# Choosing from crystals of space group P-3m1 by maximum zone-centre phonon frequency without LO shift

To find which of 10 crystals of space group P-3m1 comes within 20.0 cm⁻¹ of a maximum zone-centre phonon frequency without LO shift of 264.9 cm⁻¹, I ran MACE-MPA-0 in MACE for one candidate at a time. The bulk modulus for each candidate, from earlier calculations:

| candidate | bulk modulus (GPa) |
|---|---|
| ScFeAu2O4 | 130 |
| Ba3ZrRu2O9 | 156 |
| TiMnSb2 | 59 |
| CdPb2Te3 | 41 |
| AlInCu2S4 | 63 |
| ScGaCu2O4 | 131 |
| Ga4In2Au3 | 61 |
| HfMo2N3 | 306 |
| Mn3CdTe4 | 42 |
| Mg3Te2Se | 48 |

For crystals of space group P-3m1, earlier results show a higher maximum zone-centre phonon frequency without LO shift mostly in those with a higher bulk modulus. The search follows this.

ScFeAu2O4 comes first. The calculation gives 616.8 cm⁻¹. Above the target. CdPb2Te3 has a lower bulk modulus, 41 GPa, and gives 125.3 cm⁻¹. A linear estimate through the last two results puts the bulk modulus at about 66 GPa. The nearest remaining crystal, AlInCu2S4 at 63 GPa, gives 461.8 cm⁻¹. A straight line through the last two results puts the target at a bulk modulus of about 50 GPa. Of those left, Mg3Te2Se comes nearest (48 GPa), and it gives 267.4 cm⁻¹. This crystal is the one being sought, so the search ends after four runs.